Calculations with r2SCAN, run in GPAW, can tell us at which biaxial strain in the (001) plane the density of CoSi2 (fluorite) comes to 5.119 g/cm³, within a tolerance of 0.005 g/cm³. It helps to keep in mind that the calculations cover just -3, -2, -1 and 0 %, and nothing beyond these settings.

The first run, at 0 %, gives 5.045 g/cm³.

With the current result too low, physics offers a clear hint: stretching a crystal usually lowers its density. Following that hint, the search moves to -2 %, which gives 5.118 g/cm³.

That result lies within the tolerance, and the search ends here, after two runs.